# Biaxial strain in the (100) plane needed to reach a target density in Ti2PdPtSi2 (Pmn2_1)

We look for the biaxial strain in the (100) plane at which the density of Ti2PdPtSi2 (Pmn2_1) equals 8.34 g/cm³, allowing a tolerance of 0.01 g/cm³. The answer comes from calculations with r2SCAN in VASP 6.6.1. Keep in mind that runs exist only for 0, +1, +2 and +3 %, so the answer must be one of these settings.

Run one is made at 0 %. It gives 8.51 g/cm³. The value so far is too high. Since stretching a crystal usually lowers its density, the next setting to try is +1 %, which gives 8.43 g/cm³. A linear estimate from the last two results puts the target near +2.1 %. We run the closest available setting, +2 %, and obtain 8.34 g/cm³. Since this lies within the tolerance, the search is finished.